## Finding the biaxial strain in the (001) plane that gives ZrO2 (P4_2/nmc) a chosen minimum direct gap

For ZrO2 (P4_2/nmc), we look for the biaxial strain in the (001) plane that gives a minimum direct gap of 7.12 eV, to within 0.04 eV. Each run is a PBE0@PBE calculation in GPAW 26.7.0. Before these calculations, the structures were relaxed with a different method, PBE. The choice is restricted to -3, -1.5, 0, +1.5 and +3 %, since these are the only settings at which a run can be made.

Starting at 0 %, we find 6.86 eV. The value is too low, but from one run we cannot tell the direction. So we try +3 %, which gives 6.30 eV. The last two points, joined by a straight line, reach the target at about -1.4 %. At -1.5 %, the nearest setting, the result is 6.97 eV. By a straight-line estimate from the two latest runs, we need about -2.5 %. The closest setting is -3 %, which gives 7.09 eV. The search is finished, since this value is close enough to 7.12 eV. It took four runs.

Here are all the runs from this section, arranged in the order in which they were performed.

| strain (%) | minimum direct gap (eV) |
|---|---|
| 0 | 6.86 |
| 3 | 6.30 |
| -1.5 | 6.97 |
| -3 | 7.09 |